## Finding a wanted formation energy among crystals that contain silicon

Among 12 crystals that contain silicon, we look for a formation energy of -2.3340 eV/atom, with a tolerance of 0.0800 eV/atom. The formation energy is calculated with PBEsol in the unnamed code, one crystal after another.

For each candidate the mean nearest-neighbour distance is already known from earlier calculations:

```
candidate            mean nearest-neighbour distance (Å)
MgAlSi (P4/nmm)                                    2.627
TaNbSi2 (Immm)                                     2.581
SiGe18Pb (Pm)                                      2.456
WSi3O8 (Immm)                                      1.803
Ti4Pt4Si3Ge (P-43m)                                2.526
Zr3HfSi2C2 (Pm)                                    2.342
HfSi3Ge2N8 (Pm)                                    1.779
CdSiO3 (Imm2)                                      1.862
Hf4Ti3IrSi8 (Pm)                                   2.514
TiZn4SiO8 (F-43m)                                  1.839
TiSi2 (Cmcm)                                       2.486
CrSi2 (fluorite)                                   2.423
```

Among crystals that contain silicon, a larger mean nearest-neighbour distance has in earlier results mostly gone with a higher formation energy, and we use this to pick the next candidate. The search begins with Ti4Pt4Si3Ge. Its calculated formation energy is -0.9641 eV/atom. This is too high, so we go to a crystal with a smaller mean nearest-neighbour distance: CdSiO3, whose mean nearest-neighbour distance is 1.862 Å. It gives -1.9958 eV/atom. We need a lower value, so we choose WSi3O8 with its smaller mean nearest-neighbour distance of 1.803 Å. It gives -2.3802 eV/atom. This crystal meets the target of -2.3340 eV/atom, so the search stops after three runs.